The target is a density of 8.353 g/cm³ for BiSe (P-3m1), with an accepted deviation of 0.007 g/cm³. The required biaxial strain in the (0001) plane is found from a series of PBE+D3(BJ) calculations in GPAW 26.7.0. Runs are restricted to the settings -2.4, -1.6, -0.8 and 0 %.

The search is started at -2.4 %, where 8.392 g/cm³ is found. Because stretching a crystal usually lowers its density and the current value is too high, -0.8 % is chosen for the next run. It yields 8.300 g/cm³. A linear estimate places the target at about -1.72 %. Since -1.6 % is the nearest setting available, the next run is made there, with a result of 8.353 g/cm³. This result is accepted as within the tolerance, and the search is concluded.